Search among crystals that contain gallium for a given minimum direct gap

Among 9 crystals that contain gallium, one is sought whose minimum direct gap lies within 0.1 eV of 4.5 eV. Each candidate is calculated in turn with r2SCAN in VASP 6.6.1.

The candidates with their known mean atomic mass are as follows.

| candidate | mean atomic mass (u) |
|---|---|
| Ga3In2As5 (Cm) | 81.3 |
| CsGaO2 (Fd-3m) | 58.7 |
| Ga2Ru (Fddd) | 80.2 |
| Al2GaInN4 (P3m1) | 36.8 |
| AlGa2InAs4 (Amm2) | 72.6 |
| Ga3AsP2 (Cm) | 57.7 |
| Al3Ga4As7 (Cm) | 63.2 |
| Sc2AlGaS6 (Cm) | 37.9 |
| GaSiO3 (P-31m) | 29.2 |

The choice is guided by earlier results for crystals that contain gallium: in most of them, a higher mean atomic mass is accompanied by a smaller minimum direct gap. Candidate 1: Ga2Ru. Result: 1.1 eV. Since the value lies below the target, Al2GaInN4 is chosen for its lower mean atomic mass of 36.8 u. Its result is 1.5 eV. This is too low, so a crystal with a lower mean atomic mass is taken next: GaSiO3, with 29.2 u. It gives 4.5 eV. This is the crystal that was sought, and the search ends.